### AlGaSbAs (R3m): volume per atom controlled by biaxial strain in the (0001) plane

At what biaxial strain in the (0001) plane does AlGaSbAs (R3m) have a volume per atom of 27.1 Å³, within 0.1 Å³? Calculations with PBE in GPAW answer this. Of all possible settings, only -2, -1, 0, +1 and +2 % are covered by calculations.

A first calculation at 0 % returns 26.7 Å³. The value so far is too low. Since stretching a crystal usually gives it more volume, the next setting is +1 %, on the side this points to. It gives 27.1 Å³. The search is complete after two runs, since the result lies within the tolerance.